This search looks for the biaxial strain in the (001) plane at which the volume per atom of CuSe (Cmcm) comes to 19.524 Å³, within 0.040 Å³, using PBEsol in VASP. The available runs cover -1.6, -0.8, 0, +0.8 and +1.6 % and no other settings.

The search begins at 0 %, with a result of 19.095 Å³. The current result is too low, and stretching a crystal usually gives it more volume. The next run therefore uses +1.6 % and yields 19.543 Å³. This lies within the tolerance of the target, so the search ends here. To reach exactly 19.524 Å³, interpolation between the runs suggests a setting of about +1.532 %.